The share of Hf replaced by Y at which the lattice parameter b of HfO2 (Pca2_1) reaches 5.146 Å within 0.007 Å is sought. It is determined by PBEsol calculations with the unnamed plane-wave code. Runs are restricted to 0, 6.25, 12.5 and 25 %, and no other settings can be used.

Starting at 0 %, the result is 5.017 Å. With the end of the range already tried and found too low, the remaining settings all lay on one side. Of these, 12.5 % was chosen next. It gave 5.086 Å. A linear estimate from the last two runs puts the target near 23.4 %. At 25 %, the closest setting available, 5.148 Å is obtained. The target of 5.146 Å is thus met within the tolerance, and the search is concluded after three runs.